**Selection by density of states near the Fermi level within a set of crystals with the half-Heusler structure**

We look for a crystal among 11 crystals with the half-Heusler structure whose density of states near the Fermi level is 1.732 states/eV per atom, to within 0.050 states/eV per atom. Each candidate is calculated in turn, using LDA in Quantum ESPRESSO 7.5. For each candidate, the mean nearest-neighbour distance is already available from earlier calculations. These values are collected in the following table.

\begin{tabular}{lr}
\hline
candidate & mean nearest-neighbour distance (Å) \\
\hline
LiAlGe & 2.5487 \\
MgPdSb & 2.6880 \\
NbCoSb & 2.5366 \\
ScCuSn & 2.6283 \\
MgNiSb & 2.5750 \\
HfCoSi & 2.4562 \\
MgPtSb & 2.6937 \\
AlCuIr & 2.4175 \\
ScAgSn & 2.7455 \\
NbPtSi & 2.5608 \\
MgAuSb & 2.7685 \\
\hline
\end{tabular}

Among crystals with the half-Heusler structure, a larger mean nearest-neighbour distance mostly goes with a lower density of states near the Fermi level. The search uses this rule to choose the next candidate.

We start with MgAuSb. The calculation gives 0.178 states/eV per atom. Too low, so we move to a smaller mean nearest-neighbour distance. The candidate is HfCoSi, at 2.4562 Å. The calculation yields 1.721 states/eV per atom. This crystal meets the requirement. The search ends after two runs.